Finding the biaxial strain in the (0001) plane that gives W2Mo2Se5S3 (P3m1) a chosen density

The target is a density of 7.956 g/cm³ for W2Mo2Se5S3 (P3m1), with a tolerance of 0.020 g/cm³. Runs with PBE+D3(BJ) in VASP are made at different values of the biaxial strain in the (0001) plane until it is met. No settings other than -3, -2, -1 and 0 % can be run.

Starting at -1 %, the calculation returns 7.837 g/cm³. Because stretching a crystal usually lowers its density, the search can respond to a value that is too low in a definite way. It continues with -2 %. That run gives 7.967 g/cm³. With this value the target is reached within the tolerance. The search is complete. The exact target of 7.956 g/cm³ would correspond to about -1.92 %, by interpolation between the runs.